Aim of these runs: find the biaxial strain in the (001) plane at which the density of GaIn2P3 (Cm) comes to 4.74 g/cm³ within 0.01 g/cm³. Method: LDA, program: CP2K. I can only run the calculations at -1.5, -1, -0.5 and 0 %.

At -1 % the first run gives 4.77 g/cm³. The last result is too high, and stretching a crystal usually lowers its density. I therefore chose -0.5 % as the next setting. Result: 4.74 g/cm³. That is within the tolerance, so I stop here after two runs.